Which of 10 crystals of space group Amm2 has a minimum direct gap of 3.873 eV, within 0.080 eV? We calculate the minimum direct gap for one candidate at a time. Each run uses PW91 in VASP 6.6.1.

For each candidate, the mean nearest-neighbour distance is already known from previous calculations. The table collects them.

```
candidate  mean nearest-neighbour distance (Å)
KScHf2O6                                2.0955
PbTiO3                                  1.9878
BaTiO3                                  2.0723
SnPbO3                                  2.1268
ZrTiPb2O6                               2.0377
PbZrO3                                  2.1139
HfTiPb2O6                               2.0433
TiSnPb2O6                               2.0392
KHf2BiO6                                2.1463
KLaHf2O6                                2.1924
```

Among crystals of space group Amm2, a larger mean nearest-neighbour distance mostly goes with a larger minimum direct gap. This is known from earlier results. It guides the choice of candidates.

The first calculation is for HfTiPb2O6. It gives 2.237 eV.

This is too low. So we pick a crystal with a larger mean nearest-neighbour distance: KLaHf2O6, with 2.1924 Å. It gives 3.803 eV.

This is the crystal we were looking for. The search stops here.